We look for a crystal with a substitution energy of 1.060 eV, allowing 0.100 eV, among 10 bismuth-doped crystals. One candidate at a time is calculated with SevenNet-l3i5 in SevenNet. The following table collects the distance to the site's neighbours of the candidates from earlier calculations.

| candidate | crystal structure | defect | mean distance to neighbours (Å) |
|---|---|---|---|
| MgCu4Sn | F-43m | Bi-doped, cell of 24 atoms | 3.03 |
| CoNi3Si8 | Pm-3m | Bi-doped, cell of 24 atoms | 2.54 |
| Si9Ge | R3m | Bi-doped, cell of 40 atoms | 2.65 |
| FeCo | CsCl type | Bi-doped, cell of 32 atoms | 2.61 |
| Sn3Pb4Se5S2 | Imm2 | Bi-doped, cell of 28 atoms | 3.01 |
| SiGe | P2_1/m | Bi-doped, −1.2% biaxial strain in the (001) plane, cell of 32 atoms | 2.70 |
| Ge3Sn3N8 | R-3m | Bi-doped, cell of 28 atoms | 2.31 |
| PtSeS | – | Bi-doped, sheet, cell of 36 atoms | 2.77 |
| Mg2SiO4 | P-3m1 | Bi-doped, cell of 42 atoms | 2.13 |
| BeSe | wurtzite | Bi-doped, −3% biaxial strain in the (0001) plane, cell of 36 atoms | 2.42 |

Earlier data on bismuth-doped crystals show a tendency that helps here. Those with a larger distance to the site's neighbours mostly have a lower substitution energy, and the next candidate is chosen accordingly.

The search starts with Bi-doped BeSe, which gives 3.416 eV. Because this is too high, we try Bi-doped SiGe, which has a larger distance to the site's neighbours (2.70 Å), and obtain 1.120 eV. The search ends with this crystal, after two runs.